### A search of crystals of three elements for a given formation energy

Calculations with PW91 in VASP 6.6.1 are used to search 13 crystals of three elements for one with a formation energy of −0.48 eV/atom, within 0.05 eV/atom. Only one candidate is calculated at a time. For each candidate, the mean nearest-neighbour distance has been calculated previously. These values are collected in the table.

```
candidate     structure  mean nearest-neighbour distance (Å)
Si7Ge8Sn          P-4m2                               2.4515
ZrSiS4             Cmmm                               2.3730
LiPt3B           P6/mmm                               2.2752
Ga3InO6              R3                               1.9763
KLiO       half-Heusler                               2.5339
NaAlAg3          P6/mmm                               2.7933
TaW4Mo3            Cmmm                               2.7416
NaAuBr3            C2/m                               2.5783
SiGeSn2           P-4m2                               2.6559
W2MoGe6            C222                               2.6719
AlCu2Pt         Heusler                               2.6016
MgAu4Ge           P-6m2                               2.7455
Ta2VN3              P-6                               2.0635
```

Earlier results for crystals of three elements show a tendency for a larger mean nearest-neighbour distance to go with a higher formation energy, and this tendency guides the search.

The first candidate chosen is W2MoGe6. Its formation energy is calculated as 0.09 eV/atom. As the result is too high, Si7Ge8Sn is taken next, its mean nearest-neighbour distance of 2.4515 Å being smaller. The calculation gives 0.06 eV/atom. This is too high, so a crystal with a smaller mean nearest-neighbour distance is taken next: LiPt3B, whose mean nearest-neighbour distance is 2.2752 Å. It gives −0.50 eV/atom. The search is concluded here, as this crystal gives the required value.